### Finding the pressure at which ZnCd2S3 (Imm2) reaches a target mean nearest-neighbour distance

Question: at which pressure does the mean nearest-neighbour distance of ZnCd2S3 (Imm2) reach 2.377 Å, within 0.003 Å? Calculations with Stillinger-Weber in LAMMPS answer it. Runs are possible only at 0, 1.5, 3 and 6 GPa.

Starting at 0 GPa, the calculation returns 2.411 Å.

With the value too high, the search turns to 3 GPa, because pressure usually brings the atoms closer together. The run gives 2.379 Å.

The result is close enough to the target of 2.377 Å. The search stops here.